The aim is to find the pressure at which ZrHfCl8 (P2) has a mean nearest-neighbour distance of 2.3872 Å, to within 0.0020 Å. Calculations were carried out with PBE+D3(BJ) in GPAW. Results can be obtained at 0, 2, 4 and 8 GPa, but not at intermediate or further settings.

The value obtained at 2 GPa, the starting point, is 2.3777 Å. The result up to this point is too low. Given that pressure usually brings the atoms closer together, the setting 0 GPa is taken next, and it gives 2.3883 Å. The tolerance is satisfied with this run, which concludes the search after two runs.